I wanted to find the pressure at which InF3 (R-3c) had a lattice parameter a of 4.8283 Å, to within 0.0200 Å, and ran PET-MAD-S 1.6 calculations in UPET to find it. The calculations could only be run at 0, 5, 10 and 15 GPa.

Starting at 0 GPa, I got 5.2203 Å. The result so far was too high, and pressure usually shortens the lattice parameters. That pointed to 5 GPa as the next setting, which gave 4.9349 Å. The last step had gone the right way but not far enough, so the next run was at 15 GPa, further on. It gave 4.7612 Å. From a linear estimate based on the last two runs, the target lay at about 11.1 GPa. I used 10 GPa, the nearest setting available, and got 4.8200 Å. Since that was close enough to 4.8283 Å, no further runs were needed.